The aim here is to find the biaxial strain in the (001) plane at which Sc3AlIn2N6 (C2/m) has a mean nearest-neighbour distance of 2.2114 Å, give or take 0.0030 Å, using calculations with PET-OMat-S in UPET 0.3.1. Any answer has to come from a short list, since runs are available at -1.5, 0, +1.5 and +3 % and nowhere in between.

Starting at 0 %, we obtain 2.1898 Å.

So far the value is too low. Since stretching a crystal usually moves its atoms apart, the next setting to try is +3 %, which gives 2.2217 Å.

The linear estimate from the two latest runs is about +2.0 %. Running at +1.5 %, the nearest possible setting, gives 2.2097 Å.

The result is within the tolerance, so the search finishes after three runs.